Out of 10 crystals that contain phosphorus, which one comes to a minimum direct gap of 2.7 eV, within 0.1 eV? We check the candidates one after another with GAM in VASP 6.6.1.

The mean atomic mass of every candidate is already known:

| candidate | structure | mean atomic mass (u) |
|---|---|---|
| AgPN2 | I-42d | 41.71 |
| MgPbP2 | I-42d | 73.36 |
| Al5Sb3P2 | R3m | 56.21 |
| CuPN2 | I-42d | 30.63 |
| YP5 | P2_1/m | 40.63 |
| GaIn6P7 | R3 | 69.68 |
| Mg3PN | Pm-3m | 23.58 |
| ZnGeP2 | I-42d | 49.99 |
| NaPN2 | I-42d | 20.49 |
| MgSiP2 | I-42d | 28.58 |

For crystals that contain phosphorus, earlier results show that mean atomic mass and minimum direct gap tend to move in opposite directions: a higher mean atomic mass mostly means a smaller minimum direct gap. We use this to pick the next candidate.

Our first calculation, for MgPbP2, gives 0.7 eV.

That is too low, so the next pick has a lower mean atomic mass: AgPN2, at 41.71 u. It gives 2.8 eV.

This crystal fits the target of 2.7 eV, and the search ends here.